The task is to find the strain along [110] under uniaxial stress at which Ba2HfTiO6 (P4/mmm) has a uniaxial stress of 1.3 GPa, to within 0.3 GPa. The calculations use PET-MAD-S 1.6 in UPET 0.3.1. Only the settings -1, -0.5, +0.5 and +1 % are available for runs.

The first run, at -1 %, gives -2.6 GPa. It is known that more stretching needs more tensile stress. The value so far is too low, so the next run uses +0.5 %, with a result of 1.3 GPa. The value is close enough to the target, so the search ends after two runs.